**Sifting through crystals of four elements for a given band gap**

Which of 10 crystals of four elements has a band gap of 1.01 eV, within 0.07 eV? Calculations with WC in Quantum ESPRESSO 7.5, one candidate at a time, can find out. Structural relaxation was done beforehand, with r2SCAN.

Each candidate comes with a known mean atomic mass, shown in the following table.

```
candidate,structure,mean atomic mass (u)
AlGaInP3,P3m1,50.7
Ba6BiAsN2,Fm-3m,113.6
RbHf2GaO6,P4/mmm,60.8
CoNiPt2Si2,R3m,94.0
Ba2VBiN4,P4mm,73.8
CaRu2PbO6,I-42m,54.5
CaFeSi2O6,C2/c,24.8
ZrSiGeO6,P2,32.0
Sc3Al3In2N8,Cm,34.8
TaNb2Al7Cu2,Cm,56.9
```

Among crystals of four elements, a higher mean atomic mass has mostly gone together with a smaller band gap in earlier results, and that pattern guides the search. Starting with CaRu2PbO6, the calculation gives 0.00 eV. Since the value is below the target, ZrSiGeO6 follows, its mean atomic mass of 32.0 u being lower. It returns 4.68 eV. Joining the last two results with a straight line points to a mean atomic mass of roughly 49.6 u. That makes AlGaInP3, with 50.7 u, the next choice. It returns 1.00 eV. This is the crystal the search was looking for, found after three runs.